Among 13 crystals of space group P6_3cm, one is sought whose volume per atom equals 30.3 Å³ within 0.2 Å³. Each candidate is calculated in turn with PBE+U in VASP.

The mean atomic mass of each candidate is already known and is listed in the table below.

| candidate | mean atomic mass (u) |
|---|---|
| MnInO3 | 43.6 |
| LuSc2Mn3O9 | 38.2 |
| Li5CrAg3O6 | 33.8 |
| GdInO3 | 64.0 |
| La2LuCr3O9 | 50.2 |
| Li8CrO6 | 13.6 |
| VCu8O6 | 43.7 |
| ScMnO3 | 29.6 |
| DyMnO3 | 53.1 |
| Na2Li6MnO6 | 15.9 |
| Na2Li6CrO6 | 15.7 |
| Na8MnO6 | 22.3 |
| Cs2Rb6VO6 | 61.7 |

Earlier results for crystals of space group P6_3cm show that those with a higher mean atomic mass mostly have a larger volume per atom. This guides the choice of candidates.

Starting with Na8MnO6, the search obtains a volume per atom of 14.9 Å³. The result lies below the target, so the search turns to Cs2Rb6VO6, whose mean atomic mass of 61.7 u is higher. Its calculated value is 30.4 Å³. This is close enough to the target of 30.3 Å³, and the search among the crystals ends here.